# Screening crystals that contain lanthanum for a target volume per atom

Among 9 crystals that contain lanthanum, one with a volume per atom of 14.3 Å³ (tolerance 0.6 Å³) is sought. The volume per atom is calculated candidate by candidate using AM05 in SIESTA 5.4.2.

Each candidate's mean atomic mass is available beforehand and is given in the table.

```json
[
  {"candidate": "LaLuO3 (P3m1)", "mean atomic mass (u)": 72.38},
  {"candidate": "LaCuSeO (P4/nmm)", "mean atomic mass (u)": 74.36},
  {"candidate": "NaLaZr2O6 (Fm-3m)", "mean atomic mass (u)": 44.03},
  {"candidate": "Li3LaBiP (P3m1)", "mean atomic mass (u)": 66.61},
  {"candidate": "LaAlO3 (I4/mcm)", "mean atomic mass (u)": 42.78},
  {"candidate": "NaCaLaBr6 (P312)", "mean atomic mass (u)": 75.71},
  {"candidate": "LaClO (P4/nmm)", "mean atomic mass (u)": 63.45},
  {"candidate": "NaCaLaCl6 (P312)", "mean atomic mass (u)": 46.08},
  {"candidate": "Ca3LaTa3O12 (R3m)", "mean atomic mass (u)": 52.31}
]
```

Candidates are picked using a trend seen in earlier results for crystals that contain lanthanum, where a higher mean atomic mass mostly goes with a larger volume per atom. The first calculation, for LaAlO3, gives a volume per atom of 10.9 Å³. The result falls short of the target, so a crystal with a higher mean atomic mass is needed. NaCaLaCl6, with 46.08 u, gives 28.2 Å³. Drawing a straight line through the two latest results gives a mean atomic mass of about 43.43 u. NaLaZr2O6, with 44.03 u, is the nearest of those remaining and gives 13.9 Å³. With this result the crystal sought has been found, and the search ends.